Which of 16 crystals of space group I-4 that contain selenium has a longitudinal speed of sound of 3.183 km/s within 0.030 km/s is determined by PET-MAD-S 1.6 calculations in UPET 0.3.1, one candidate at a time. The table lists the mean nearest-neighbour distance of the candidates, taken from earlier calculations.

```
candidate,mean nearest-neighbour distance (Å)
Hg5Te4Se,2.771
AlGaHgSe4,2.448
CaMgInAgSe4,2.620
CdAg2SiSe4,2.431
MgZnSnSe4,2.492
MgAg2GeSe4,2.472
Li2AlInSe4,2.463
AlGaCuSe4,2.402
CdCu2SiSe4,2.381
Zn5Te4Se,2.559
Cu2HgSnSe4,2.467
HgAl2Se4,2.443
Cd5Te4Se,2.756
CaAlGaSe4,2.470
AlGaAg2Se4,2.467
K2ZnSiSe4,2.562
```

For crystals of space group I-4 that contain selenium, earlier results show that a larger mean nearest-neighbour distance mostly goes with a lower longitudinal speed of sound, and the choice of candidates follows this.

1. We start with AlGaCuSe4, which gives 3.725 km/s.
2. The value is above the target. A candidate with a larger mean nearest-neighbour distance, K2ZnSiSe4 at 2.562 Å, gives 3.486 km/s.
3. A linear estimate from the last two results gives a mean nearest-neighbour distance of about 2.765 Å. The closest remaining candidate, Hg5Te4Se at 2.771 Å, yields 2.675 km/s.
4. Linear estimation from the last two results suggests a mean nearest-neighbour distance near 2.640 Å. Among the remaining crystals, CaMgInAgSe4 with 2.620 Å is closest and gives 3.593 km/s.
5. To lower the result, Cd5Te4Se is chosen for its larger mean nearest-neighbour distance of 2.756 Å. It gives 3.166 km/s.

With the target of 3.183 km/s met within tolerance, this crystal ends the search. In total, five runs were made.